Which of 14 films that contain silicon has an ionisation energy of 8.41 eV, within 0.10 eV? We calculate the ionisation energy with PBE+D3 in CP2K, one candidate at a time. Before these calculations, all structures were relaxed with PBE.

From earlier calculations we already know the band gap of every candidate. Here they are:

| candidate | crystal structure | film | band gap (eV) |
|---|---|---|---|
| Si5Se2O8(001) | – | 9 Å, Se at the surface | 2.37 |
| Si3N4(0001) | P6_3/m | 7.3 Å | 1.91 |
| SnSiO4(100) | P-42_1m | 11.3 Å | 1.77 |
| Li4SiGeS6(010) | Cm | 11.8 Å | 2.41 |
| SiGeO4(001) | P2_1/c | 7.0 Å | 2.90 |
| Si5Te2O8(001) | – | 9 Å, Te at the surface | 1.52 |
| SiO2(0001) | P3_121 | 7.4 Å | 3.65 |
| SiCO4(010) | Cc | 11.7 Å | 3.01 |
| SrAl2Si2(10-11) | P-3m1 | 6.5 Å | 0.23 |
| SiC(10-10) | wurtzite | 8.0 Å, H-capped | 3.11 |
| Si2CN4(100) | Aea2 | 11.1 Å | 3.71 |
| ZnSiAsP(11-20) | R3m | 3.9 Å | 0.50 |
| Si2GeC(110) | Pmc2_1 | 6.0 Å | 0.38 |
| Si5S2O8(001) | – | 9 Å, S at the surface | 2.83 |

Among films that contain silicon, earlier results show the ionisation energy mostly rising with the band gap: a larger band gap usually means a higher ionisation energy. This guides the search.

The first candidate is Si2GeC(110), and its ionisation energy comes out as 4.85 eV. Too low. Next is SiO2(0001), whose band gap is larger, at 3.65 eV. Its result is 8.54 eV. The value is too high, so we choose SiCO4(010), which has a smaller band gap of 3.01 eV. The calculation gives 8.45 eV. SiCO4(010) meets the target with 8.45 eV, after three runs.